# Selecting one of the sheets that contain selenium by its minimum direct gap

Calculations with rev-vdW-DF2 in VASP are run on 10 sheets that contain selenium, one after the other, until one has a minimum direct gap of 1.25 eV within 0.02 eV.

Earlier calculations give the mean nearest-neighbour distance for each candidate. These values are listed below.

```
candidate                              form  mean nearest-neighbour distance (Å)
PtSn2Se5S                          2 layers                                2.582
PbSe                   parallel, Pb over Se                                2.814
MoTeSe              turned 180°, Te over Se                                2.609
BiSb5Te7Se2                    single layer                                2.981
WTeSe         turned 180°, Se over a hollow                                2.616
Ga3In3Te2Se4                       2 layers                                2.589
ZrHfSe4                            2 layers                                2.677
Ga4TeSeS2                      single layer                                2.446
HfSn2SeS5                      single layer                                2.573
AlGe2SbSe5                     single layer                                2.729
```

Earlier results for sheets that contain selenium show that those with a larger mean nearest-neighbour distance mostly have a smaller minimum direct gap. This guides the choice.

PbSe is calculated first. The minimum direct gap is 0.60 eV. The value is below the target, so we pick a smaller mean nearest-neighbour distance. Ga4TeSeS2 has 2.446 Å and gives 1.26 eV. This meets the target of 1.25 eV. The search ends here.